Among 12 crystals that contain nitrogen, one with a density of 12.9 g/cm³ within 0.3 g/cm³ is sought. Candidates are calculated one after another using RPBE in VASP 6.6.1.

Already known for all candidates is the mean atomic mass, shown in the table below.

| candidate | mean atomic mass (u) |
|---|---|
| Ga2PN (P-4m2) | 46 |
| TaNbN2 (Pc) | 75 |
| Sc5AlN6 (P2/m) | 28 |
| Ta3Nb2VN6 (P3) | 72 |
| ScGaN2 (R-3m) | 36 |
| TaN (I4_1md) | 97 |
| ZrHfCrN3 (P3m1) | 61 |
| TaVN2 (P-6) | 65 |
| HfW3Mo2N6 (P-3m1) | 84 |
| Ta3NbN4 (C2) | 86 |
| Sc5InN6 (P2/m) | 35 |
| Hf2TiNbN4 (I-4m2) | 69 |

Earlier results for crystals that contain nitrogen show that those with a higher mean atomic mass mostly have a higher density. This trend guides the choice of candidates.

ZrHfCrN3 is taken first and gives 9.1 g/cm³.

As the result falls short of the target, the next candidate has a higher mean atomic mass. This is HfW3Mo2N6, at 84 u, which gives 13.2 g/cm³.

This crystal is therefore the one sought, and the search ends.